# PtSnSe2S2 (single layer): setting the minimum direct gap by biaxial strain in its plane

For PtSnSe2S2 (single layer), the biaxial strain in its plane is varied until the minimum direct gap reaches 2.079 eV, within 0.008 eV. Each value comes from GLLB-SC in GPAW. The geometries used here were relaxed with PBE in a separate step. Only the settings -1.2, 0, +1.2 and +2.4 % are available for runs.

At 0 %, the calculation gives 1.987 eV. This falls short of the target. A run at +1.2 % is needed to see which way to go, and it yields 2.038 eV. A straight line through the last two runs reaches the target at about +2.2 %. The nearest available setting is +2.4 %, which gives 2.077 eV. This meets the target of 2.079 eV within tolerance, and the search ends after three runs in total.

For reference, the runs described above are listed here in order of execution.

| strain (%) | minimum direct gap (eV) |
|---|---|
| 0 | 1.987 |
| 1.2 | 2.038 |
| 2.4 | 2.077 |